Calculations with PBEsol in VASP are used to find the strain along [0001] under uniaxial stress that brings the transverse strain of Ti4MoN5 (R-3m) to 0.95 %, within 0.09 %. Calculations are available only at the following settings: -3, -1.5, +1.5 and +3 %.

Starting at −1.5 %, the value comes out as 0.48 %. The result is too low, and because a crystal that is stretched in one direction usually shrinks across it, the next setting is −3 %. It yields 0.99 %. The target of 0.95 % is thus met within the tolerance, and the search stops here. An interpolation between the runs gives about −2.88 % for exactly 0.95 %.